I searched 13 crystals of four elements for one with a density of 3.0 g/cm³, allowing 0.1 g/cm³ either way. The density of each candidate came from a separate PBE calculation in SIESTA.

The mean atomic mass of every candidate was known beforehand. Here it is:

| candidate | structure | mean atomic mass (u) |
|---|---|---|
| CsYCdSe3 | Cmcm | 95.19 |
| Ba2LaNbO6 | Fm-3m | 60.25 |
| Sr2ScBiO6 | Imm2 | 52.52 |
| ScAl2GaO6 | R3 | 26.46 |
| Sn2BrNF4 | Pmmm | 50.92 |
| K2ZrB2O6 | R-3m | 26.09 |
| BaTi2SnO6 | Fm-3m | 44.78 |
| LuScAu2Sn2 | P-4m2 | 141.88 |
| Sc5HfFeSb2 | Amm2 | 78.07 |
| Mg2SiGeO6 | Cm | 24.53 |
| Ba2TiRuO6 | Fm-3m | 51.96 |
| TiZnCS | R3m | 39.33 |
| AlB3P2N2 | P3m1 | 18.67 |

For crystals of four elements, earlier results suggest a trend: the mean atomic mass and the density tend to rise together, so those with a higher mean atomic mass mostly have a higher density. This guides which one to pick.

I started with Ba2LaNbO6, which gives 6.0 g/cm³. The result is above the target. I therefore moved to a crystal with a lower mean atomic mass, namely AlB3P2N2 (18.67 u), which gives 3.0 g/cm³. That is close enough to 3.0 g/cm³, so the search stops with this crystal.